Band gap of Mg2Zn2SeS3 (P3m1) as a function of thickness of a film with (11-20) faces

For Mg2Zn2SeS3 (P3m1), which thickness of a film with (11-20) faces gives a band gap of 2.63 eV? Within 0.02 eV is close enough. Calculations with PBEsol in the unnamed code will tell. Bear in mind that the runs are limited to 3.9, 5.9, 7.9 and 9.9 Å.

At 9.9 Å, the starting point, the value is 2.44 eV.

The first setting was the outermost one available. Its value was too low. So the remaining choices all lie on one side. We try 7.9 Å next and obtain 2.59 eV.

The change was in the right direction but too small. At 5.9 Å, further along, we get 2.63 eV.

This is within the tolerance, so the search ends.

The runs above are summarised in the table that follows, in the order in which they were made.

```
thickness (Å),band gap (eV)
9.9,2.44
7.9,2.59
5.9,2.63
```